At what biaxial strain in the (001) plane does Al4As3P (Pmm2) reach a volume per atom of 22.56 Å³, to within 0.02 Å³? Calculations with SevenNet-l3i5 in SevenNet 0.13.0 can settle this. The settings available are -2.4, -1.6, -0.8 and 0 %. No other values can be run.

A first calculation at 0 % comes out at 22.72 Å³. At this point the result is too high. The physics helps here: stretching a crystal usually gives it more volume. So -1.6 % is the sensible next step, and it returns 22.40 Å³. Drawing a straight line through the last two points puts the target near -0.80 %. The closest setting I can use is -0.8 %, and it gives 22.56 Å³. That is within the tolerance, so the search stops here.